# Worked exercise: setting the mean nearest-neighbour distance of MgZn2CdO4 (Pm) through the biaxial strain in the (001) plane

Task: find the biaxial strain in the (001) plane that gave MgZn2CdO4 (Pm) a mean nearest-neighbour distance of 2.0240 Å, to within 0.0010 Å. The calculations were done with PBE in VASP. Only -1.6, -0.8, 0, +0.8 and +1.6 % were open to calculation, so the answer had to be chosen from among these values.

A first run was made at 0 %. It gave 2.0195 Å.

The result so far was too low. Since stretching a crystal usually moves its atoms apart, the next run used +1.6 %, which gave 2.0299 Å.

The linear estimate from the last two runs was about +0.69 %. The closest setting available was +0.8 %, and it gave 2.0245 Å.

This was within the tolerance of the target, and the search ended after three runs.